We search for the biaxial strain in the (111) plane that brings the mean nearest-neighbour distance of HfS2 (Fd-3m) to 2.5493 Å. The tolerance is 0.0010 Å. All runs use PET-MAD-S 1.6+D3(BJ) in UPET 0.3.1. The runs are limited to -2, -1, 0, +1 and +2 %.

The first run, at 0 %, gives 2.5408 Å.

The value so far is too low. We know that stretching a crystal usually moves its atoms apart. This points to +1 % as the next setting. It gives 2.5450 Å.

A straight line through the two latest points suggests +2.0 %. Running at +2 %, as close as the settings allow, gives 2.5491 Å.

This is close enough to the target of 2.5493 Å. The search is complete.